This page records a search for the strain along [111] under uniaxial stress that brings the mean nearest-neighbour distance of Al4Sb3P (P-43m) to 2.528 Å (tolerance 0.001 Å), using MACE-MPA-0 in MACE 0.3.16. I have 0, +1, +2 and +3 % to choose from when setting up runs, and nothing in between.

First run: 0 %, result 2.521 Å.

The result so far is too low. Since stretching a crystal usually moves its atoms apart, I moved to +1 %, which gives 2.525 Å.

A straight line through the last two runs reaches the target at about +1.8 %. The nearest setting available is +2 %, which gives 2.528 Å.

This lies within the tolerance, which ends the search after three runs.